Strain along [001] under uniaxial stress and the density of Zr2HfN3 (Cm)

The strain along [001] under uniaxial stress is sought at which the density of Zr2HfN3 (Cm) comes to 9.676 g/cm³, within 0.009 g/cm³. The density is calculated with PET-OMAD-S in UPET 0.3.1. The admissible settings are -1.2, 0, +1.2 and +2.4 %, and no others.

Starting at 0 %: 9.614 g/cm³.

Result so far: too low. Known relation: stretching a crystal usually lowers its density. Next setting accordingly: -1.2 %. Value: 9.672 g/cm³.

That meets the target of 9.676 g/cm³ within the tolerance, so no further run is needed.